Search across crystals of space group Pmm2 for a given formation energy

Among 8 crystals of space group Pmm2, we look for one whose formation energy lies within 0.03 eV/atom of -1.15 eV/atom. The calculations use the unnamed code at the rVV10 level, one candidate at a time.

The volume per atom of each candidate is known from earlier calculations and is listed below.

```
candidate	volume per atom (Å³)
BaPbAsCl	33.24
SrPbPI	44.11
BaPbNCl	27.73
MgZn2Sn5O8	17.38
SrPbPCl	38.81
SrPbPBr	41.16
BaPbPCl	32.13
Mg2ZnSn5O8	17.32
```

Among crystals of space group Pmm2, a larger volume per atom has mostly gone with a higher formation energy in earlier results. The search uses this to decide which candidate to try. For the first candidate, SrPbPCl, the result is -0.96 eV/atom. The result lies above the target. We therefore move to a smaller volume per atom and try BaPbAsCl (33.24 Å³), which gives -1.15 eV/atom. That matches the target within the tolerance, and the search stops.